### Search over pressure for a chosen density of Au (fcc)

Goal: a density of 19.470 g/cm³ for Au (fcc), within 0.040 g/cm³, by adjusting the pressure. All runs use PBE+D3 in VASP. In this workflow I am limited to the settings 0, 2, 4 and 8 GPa.

The run at 0 GPa comes first and gives 19.020 g/cm³. The value so far is too low. Since pressure raises the density, I moved to 4 GPa, which gave 19.492 g/cm³. The value is within the tolerance, which completes the search in two runs.